This entry follows a search among 9 crystals of space group Cm for a Young's modulus of 45.12 GPa, to within 3.00 GPa. Each candidate was calculated in turn with SevenNet-0 in SevenNet 0.13.0.

The volume per atom of each candidate is known from earlier calculations and listed below.

| candidate | volume per atom (Å³) |
|---|---|
| Zn3CdO4 | 13.480 |
| Zn5Te3Se2 | 27.090 |
| Co2CuRu | 11.940 |
| Ta5CrSi3C3 | 13.634 |
| Si7Ge4Pb | 23.179 |
| Al2Se2S | 24.656 |
| LaScTa2O8 | 13.881 |
| Al6SbAs4P | 23.963 |
| MgZn3Cd2O6 | 13.764 |

Earlier results for crystals of space group Cm show that those with a larger volume per atom mostly have a lower Young's modulus. This guides the choice of the next candidate.

A first calculation for Zn3CdO4 yields a Young's modulus of 88.08 GPa.

The result lies above the target. We therefore moved to a larger volume per atom and tried Si7Ge4Pb (23.179 Å³), which gives 63.57 GPa.

Since the value is too high, the next candidate should have a larger volume per atom. That is Zn5Te3Se2, at 27.090 Å³, and it yields 44.94 GPa.

This crystal meets the target of 45.12 GPa and is the one we wanted. The search took three runs.